**Crystals of space group P6_3/mmc: screening for a target maximum zone-centre phonon frequency without LO shift**

Among 9 crystals of space group P6_3/mmc, a crystal with a maximum zone-centre phonon frequency without LO shift of 576.00 cm⁻¹ is sought, within a tolerance of 20.00 cm⁻¹. Each candidate is calculated in turn, with PBE in VASP.

The table below lists the volume per atom of the candidates, taken from previous calculations.

```
candidate  volume per atom (Å³)
AlAuO2                   11.470
Hf2SnC                   17.506
CsCuI3                   38.720
Pd2Si                    14.429
AlAgO2                   11.371
LiNbS2                   15.885
K3Mo2Cl9                 28.056
KZnP                     24.962
AlCuO2                   10.261
```

For crystals of space group P6_3/mmc, previous results indicate that the maximum zone-centre phonon frequency without LO shift is mostly lower when the volume per atom is larger. This is used to order the candidates.

First, AlAuO2 was calculated, giving 748.57 cm⁻¹. The value lies above the target. The next calculation was for Hf2SnC, which has a larger volume per atom (17.506 Å³), and the result was 579.06 cm⁻¹. This identifies the crystal in question, and no further candidates were examined.